Target: a density of 9.00 g/cm³ for CoGe (P2_13), within 0.01 g/cm³. Setting varied: biaxial strain in the (001) plane. Method: PET-OMat-S in UPET. Values are available at -3.6, -2.4, -1.2 and 0 %. Other settings have no entries.

We start at −2.4 %. This gives 8.93 g/cm³.

The last value was too low. It is known that stretching a crystal usually lowers its density. The next run therefore uses −3.6 %, and the result is 9.00 g/cm³.

The result is within the tolerance, so no further run is needed.